Which of 11 crystals of four elements had a maximum zone-centre phonon frequency without LO shift of 924.4 cm⁻¹, within 30.0 cm⁻¹? The maximum zone-centre phonon frequency without LO shift was calculated for one candidate at a time with PET-MAD-S 1.6 in UPET 0.3.1.

The known mean atomic mass of the candidates is shown in the following table.

```
candidate,structure,mean atomic mass (u)
LuCuPF,R3m,72.12
Ta2PN2Cl,Pc,76.06
TaNbCN,P4/mmm,74.97
Ge2Sn2Se3S,R-3m,81.46
NaBiTeSe,R3m,109.64
Ca2Y2Sb2C,P-6m2,73.36
LiLa2MgAg4,P4/mmm,92.57
VGaSb4Se10,Cm,87.34
TaNb2VO10,Pm,41.26
GaIn4As3N2,R3m,78.18
In2BAsN2,Imm2,57.23
```

For crystals of four elements, earlier results suggested that a higher mean atomic mass usually meant a lower maximum zone-centre phonon frequency without LO shift, so the search followed that lead.

1. The calculation for VGaSb4Se10, the first candidate, gave 343.0 cm⁻¹.
2. With the result too low, the next pick was In2BAsN2, whose mean atomic mass was lower at 57.23 u. It gave 928.4 cm⁻¹.

This was the crystal in question, since its value lay within the tolerance of the target.